For SrZnCuGe2 (I-4m2), the volume per atom should come to 18.61 Å³, within 0.03 Å³, and the task is to find the biaxial strain in the (001) plane that does this. Calculations are made with PBEsol in GPAW. The setup allows runs at -0.75, 0, +0.75 and +1.5 %, with no settings in between or beyond these.

First run: at 0 %, the value is 18.80 Å³.
So far the result is too high. It is known that stretching a crystal usually gives it more volume. That points to -0.75 % as the next setting, and it gives 18.62 Å³.
This lies within the tolerance of the target, so the search ends here.